Question: at which strain along [11-20] under uniaxial stress does the volume per atom of Si4Ge (R3m) reach 20.935 Å³, within 0.008 Å³? Calculations with CHGNet 0.3.0 in the chgnet package answer it. Runs are possible only at -2.25, -1.5, -0.75 and 0 %.

A run at 0 % opens the search with 21.048 Å³.

With the value too high, the search turns to -0.75 %, because stretching a crystal usually gives it more volume. The run gives 20.982 Å³.

A straight line through the last two results puts the target at roughly -1.28 %. At -1.5 %, the nearest setting available, the value is 20.934 Å³.

This lies within the tolerance, so the search ends after three runs.